SrZrO3 (I4/mcm): setting the volume per atom by biaxial strain in the (001) plane

For SrZrO3 (I4/mcm), we search for the biaxial strain in the (001) plane that gives a volume per atom of 13.831 Å³, with a tolerance of 0.050 Å³. The calculations use rigid-ion Morse in LAMMPS. You can pick from -2.4, -1.2, 0, +1.2 and +2.4 %, and no other settings are possible for the runs.

We start at 0 % and get 14.118 Å³. The result so far is too high. Since stretching a crystal usually gives it more volume, the next run uses -1.2 %, which gives 13.852 Å³. That falls within the tolerance, so the search is finished.